Calculations with PBEsol in VASP are made one candidate at a time, to find which of 11 crystals of space group I4/mmm has an effective hole mass of 0.21 mₑ, within 0.05 mₑ.

Each candidate's band gap has been calculated before, and the values are listed below.

```
candidate       band gap (eV)
Ba8Sb4H2O               0.501
SrLi2Nb2O7              1.551
La2TeS2                 1.069
K3IBr2                  3.942
Cs4NaLiSb2Cl12          1.030
Y2InN3                  0.674
Mg3Sn2O5                0.989
In2CdF4                 2.331
Li5BrCl4                5.712
Sr3SeO2                 2.106
Ca4Bi2O                 0.730
```

Previous results offer a hint for crystals of space group I4/mmm: where the band gap is larger, the effective hole mass is mostly larger too.

First up is La2TeS2, with a result of 0.34 mₑ.

Too high, then. Next is Y2InN3, whose band gap of 0.674 eV is smaller, and it yields 0.37 mₑ.

The rule of thumb fails for Y2InN3, whose result moves away from the target. Something besides band gap matters, so more candidates follow. Since the value is above the target, Ba8Sb4H2O follows, its band gap of 0.501 eV being smaller. It returns 0.25 mₑ.

That matches the target of 0.21 mₑ, so this crystal is the one sought.